Question: at which share of Se replaced by S does the transverse speed of sound of MgCd4HgSe6 (Cm) reach 1.75 km/s, within 0.02 km/s? Calculations with SevenNet-0 in SevenNet are used to answer it. Only the following settings can be checked: 33.3, 50, 83.3 and 100 %.

At 83.3 %, the starting point, the result is 1.71 km/s. A second point is needed to find the direction, as the value is too low. At 100 % it is 1.80 km/s. Since the results for 83.3 % and 100 % enclose the target of 1.75 km/s and both lie outside the tolerance, no available setting works. Of the two, 83.3 % is closer, giving 1.71 km/s. A straight line between them meets the target near 91 %.